Here the task is to pick, out of 12 films that contain zinc, one whose electron affinity is 3.750 eV, within 0.090 eV. Each candidate is run separately with PBE+D3(BJ) in CP2K. Structures came from an earlier relaxation with PBEsol.

Here is the band gap for each candidate, taken from earlier calculations:

| candidate | crystal structure | film | band gap (eV) |
|---|---|---|---|
| Mg5ZnO6(010) | Cmmm | 19.0 Å | 2.41 |
| Mg3ZnO4(110) | P4/mmm | 10.6 Å | 2.42 |
| ZnGaTlO4(11-20) | R3m | 6.8 Å | 0.64 |
| ZnS(11-20) | wurtzite | 7.6 Å | 2.80 |
| MgZn3O4(010) | Cm | 6.5 Å | 1.84 |
| ZnSe2(110) | Pa-3 | 8.8 Å | 0.89 |
| InGaZnO4(11-20) | R3m | 5.0 Å | 1.15 |
| ZnTe(10-10) | wurtzite | 14.8 Å | 1.61 |
| Zn2SeS(010) | Pmc2_1 | 20.2 Å | 1.72 |
| Ca2ZnN2(110) | I4/mmm | 10.0 Å | 0.98 |
| Zn2HgSe3(100) | Imm2 | 4.1 Å | 1.87 |
| MgZn5O6(100) | C2 | 4.8 Å | 1.85 |

To pick the next candidate, it helps that earlier results for films that contain zinc show the electron affinity mostly falling as the band gap rises: a larger band gap tends to mean a smaller electron affinity. I began with MgZn5O6(100) and got an electron affinity of 4.133 eV. To bring the value down, Zn2HgSe3(100) is next, as its band gap is larger (1.87 eV). The result is 3.707 eV. Done: Zn2HgSe3(100) gives 3.707 eV, close enough to 3.750 eV, after two runs.